### Finding the pressure at which Sr3ZrTi2O9 (P4/mmm) reaches a target lattice parameter a

The question: at which pressure does the lattice parameter a of Sr3ZrTi2O9 (P4/mmm) reach 4.0063 Å, within 0.0030 Å? We answer it with PBE calculations in Quantum ESPRESSO. The available settings are 0, 2, 4 and 8 GPa. No other values can be run.

First run: 8 GPa. Result: 3.9755 Å. The current result is too low. We know that pressure usually shortens the lattice parameters. So we move to 4 GPa. The result there is 4.0043 Å. That is close enough to 4.0063 Å. We stop here.